Formation energy of crystals of space group Cmmm: screening for a target value

Target: formation energy of -2.13 eV/atom, within 0.10 eV/atom, among 13 crystals of space group Cmmm. Method RPA@r2SCAN, program VASP 6.6.1, one candidate per run. Geometries: relaxed earlier with r2SCAN.

Candidates and their mean atomic masses, known in advance:

| candidate | mean atomic mass (u) |
|---|---|
| TiGeO4 | 31 |
| NbAl | 60 |
| AlMo | 61 |
| VSnO4 | 39 |
| TaNb | 137 |
| Mo2SiGe | 73 |
| AuPt3 | 196 |
| AlMoO4 | 31 |
| Ta2O5 | 63 |
| NbMo | 94 |
| InMoO4 | 46 |
| TaAl | 104 |
| AuRh3 | 126 |

In earlier results for crystals of space group Cmmm, the formation energy is mostly higher where the mean atomic mass is higher. This was taken as a guide for the search among crystals of space group Cmmm.

Starting with InMoO4, a formation energy of -1.85 eV/atom is obtained. Too high. Next is TiGeO4, whose mean atomic mass is lower (31 u). Result: -2.52 eV/atom. A straight line through the last two results puts the target at a mean atomic mass of about 40 u. Of those left, VSnO4 comes nearest (39 u) and gives -2.14 eV/atom. With this result the search ends, since this crystal is the one being looked for.